**Screening crystals of three elements for a target Debye temperature**

One candidate at a time, PET-OMAD-S calculations in UPET give the Debye temperature of 17 crystals of three elements, until one reaches 207.36 K within 20.00 K.

Earlier calculations give the volume per atom of each candidate, listed below.

```
candidate	structure	volume per atom (Å³)
Zr6CN5	C2/m	11.9
Sr3BiN	Pm-3m	27.6
Ga2AsP	P-4m2	21.4
Al2SbAs	P3m1	25.9
Ba2NCl	R-3m	27.0
Cu3AgRu4	R-3m	13.2
ZrTaAl2	P4/mmm	17.5
IrWO4	Cmmm	11.0
Sc3AlO	Pm-3m	16.3
CuAu5Sn6	R-3	21.8
B3P2N	Imm2	9.5
AlIn3As4	I-42m	26.8
In3AsP2	P3m1	26.3
KInTe2	I4/mcm	33.3
Ta3SiC2	P6_3/mmc	12.6
Zn2CdTe3	P3m1	30.0
CsAu4Se3	P4/mmm	23.8
```

For crystals of three elements, earlier results show that a larger volume per atom mostly goes with a lower Debye temperature, and the choice of candidates follows this.

The search begins with In3AsP2, at 265.87 K. Too high, so we move to a larger volume per atom: Sr3BiN, with 27.6 Å³, gives 292.86 K. The result for Sr3BiN runs against the rule of thumb and away from the target, showing that more than the volume per atom counts. The search goes on. To lower the result, Zn2CdTe3 is chosen for its larger volume per atom of 30.0 Å³. It gives 197.00 K. This crystal satisfies the target within tolerance and is the one sought.